## Among crystals of two elements, one crystal with the wanted quasiparticle mass enhancement

The aim is to find, among 10 crystals of two elements, one with a quasiparticle mass enhancement of 2.268 within 0.050. Candidates are calculated one at a time with PBEsol+DMFT in w2dynamics 1.1.5 on the bands of Quantum ESPRESSO 7.5. Structural relaxation had been carried out earlier with PBEsol, not with the method of these calculations. The DMFT results are for the paramagnetic state at 600 K. The table below lists the maximum lasting d-shell moment for each candidate, taken from earlier calculations.

| candidate | structure | max. lasting moment of a d shell (μB) |
|---|---|---|
| CoSn | P6/mmm | 0.19 |
| FeGe2 | I4/mcm | 0.79 |
| Mn4Al3 | I4/mmm | 0.44 |
| Nb2Co7 | C2/m | 0.41 |
| MoC | NiAs type | 0.09 |
| TiPd | P2_1/m | 0.29 |
| FeP | I4/mmm | 1.06 |
| MnAl2 | P4/mmm | 1.12 |
| MnFe | R-3m | 0.66 |
| Hf8Cr | I4/mmm | 0.81 |

Earlier results for crystals of two elements show that those with a larger maximum lasting d-shell moment mostly have a larger quasiparticle mass enhancement. This guides the choice of candidates.

1. The first candidate is MnAl2, whose quasiparticle mass enhancement comes out as 2.522.
2. The result exceeds the target, so the search turns to a smaller maximum lasting d-shell moment. With Hf8Cr, whose maximum lasting d-shell moment is 0.81 μB, the value is 1.157.
3. A straight line through the last two results puts the target at a maximum lasting d-shell moment of about 1.06 μB. Of the candidates left, FeP comes nearest (1.06 μB), and it gives 2.284.

The crystal therefore meets the requirement, and the search stops after three runs.